Which of 10 crystals of three elements has a formation energy of -0.32 eV/atom, within 0.04 eV/atom? The formation energy is calculated with r2SCAN in VASP 6.6.1, one candidate at a time.

For each candidate, the mean nearest-neighbour distance was obtained in earlier calculations. The values are collected here.

| candidate | structure | mean nearest-neighbour distance (Å) |
|---|---|---|
| CaV2O6 | Fm-3m | 1.9374 |
| ZnRu2Sn | P4/mmm | 2.6707 |
| TaNbCo6 | P-6m2 | 2.4568 |
| HfCoSb | half-Heusler | 2.6998 |
| B4PN3 | P-43m | 1.6656 |
| LiHg2Si2 | P4/mbm | 2.5711 |
| AlIn5N6 | Cm | 2.0681 |
| Ta2MoSi6 | I4/mmm | 2.6343 |
| LiGa2Ir | Heusler | 2.6108 |
| LaLuB12 | Fm-3m | 1.8354 |

To pick the next candidate, we use a trend seen in earlier results for crystals of three elements: a larger mean nearest-neighbour distance mostly comes with a higher formation energy. The search begins with B4PN3, whose formation energy is -0.63 eV/atom. The result is too low, so the search moves to a larger mean nearest-neighbour distance. For LaLuB12, with 1.8354 Å, the value is -0.48 eV/atom. A straight line through the last two results puts the target at a mean nearest-neighbour distance of about 2.0165 Å. Among the candidates left, AlIn5N6 comes nearest (2.0681 Å), and it gives -0.33 eV/atom. That is within the tolerance, so this crystal is the answer, found after three runs.